Among 11 crystals of space group P6_3mc, which one has a maximum zone-centre phonon frequency without LO shift of 813.11 cm⁻¹, within 20.00 cm⁻¹? SevenNet-l3i5 calculations in SevenNet 0.13.0 are run for one candidate at a time.

Earlier calculations give the bulk modulus of each candidate:

| candidate | bulk modulus (GPa) |
|---|---|
| NbGaC2 | 210.95 |
| TiSiO4 | 105.24 |
| Mg2Hf3O8 | 125.63 |
| MgCd4O5 | 98.85 |
| Mg3Te2Se | 35.38 |
| MgZnSe2 | 48.20 |
| TaGaC2 | 243.66 |
| CaCdGeP2 | 40.64 |
| Hg2SeS | 45.52 |
| ZnO | 134.50 |
| VSiC2 | 234.00 |

Trend for crystals of space group P6_3mc: higher bulk modulus, mostly higher maximum zone-centre phonon frequency without LO shift. Used to guide the search.

Run 1 is MgZnSe2. Its maximum zone-centre phonon frequency without LO shift comes out as 307.49 cm⁻¹.

That is too low. So the next candidate has a higher bulk modulus: NbGaC2, with 210.95 GPa. It gives 808.67 cm⁻¹.

This is the crystal searched for. The search ends.